Screening crystals that contain arsenic for a target minimum direct gap

The task is to find which of 10 crystals that contain arsenic has a minimum direct gap of 1.26 eV, within 0.10 eV. We shall calculate the minimum direct gap with LAK in VASP, taking one candidate after another. The crystal structures used here had already been relaxed with PBEsol, which is a different method.

The table below lists the mean atomic mass of each candidate, which is already known.

```
candidate     structure  mean atomic mass (u)
SrCd2As2          P-3m1                  92.5
MgGeAs2           I-42d                  61.7
GaAlAs2            P3m1                  61.6
LiAsO3             R-3c                  26.0
In6SbAsP4            Pm                  84.1
AlIn2As3           Imm2                  80.2
NaLiAsPN4           I-4                  24.0
CdAs2O6           P-31m                  39.8
BAs         zinc blende                  42.9
Ga2In3AsP4         Imm2                  68.3
```

For crystals that contain arsenic, earlier results suggest that the minimum direct gap is mostly smaller where the mean atomic mass is higher. This is our guide in choosing the next candidate.

The first candidate is NaLiAsPN4. Its minimum direct gap comes out as 5.25 eV. We are above the target, so we go to SrCd2As2, whose mean atomic mass is higher at 92.5 u. This gives 1.21 eV. This is within the tolerance, so this crystal is the one we were looking for.